Finding the biaxial strain in the (0001) plane that gives GaAlSb2 (R3m) the wanted minimum direct gap

To find at which biaxial strain in the (0001) plane the minimum direct gap of GaAlSb2 (R3m) comes to 0.469 eV, within 0.010 eV, we ran calculations with LDA in GPAW. Calculations can be run only at the following settings: -3, -2, -1 and 0 %.

The search begins at -2 %. The result is 0.547 eV. The result is too high. To see which way to move, a second run is made at -3 %, giving 0.596 eV. The straight line through the last two points crosses the target at about -0.4 %. Running at 0 %, the closest available setting, gives 0.371 eV. A linear estimate from the last two runs puts the target at about -1.3 %. We run the nearest available setting, -1 %, and get 0.469 eV. That is within the accepted range of the target, so the search finishes here.